The aim is to find the biaxial strain in its plane at which Ge4Te2SeS (single layer) has an electron affinity of 4.056 eV, within 0.010 eV. The runs were made with rev-vdW-DF2 in Quantum ESPRESSO. Calculations can be run only at the settings 0, +0.8, +1.6 and +3.2 %, so the answer has to be taken from among these values.

Starting at +0.8 %, the calculation gives 3.898 eV. The value is below the target, and a single run does not show which way to go. A second run at +3.2 % gives 4.054 eV. The target, 4.056 eV, is reached within the tolerance, so the search ends.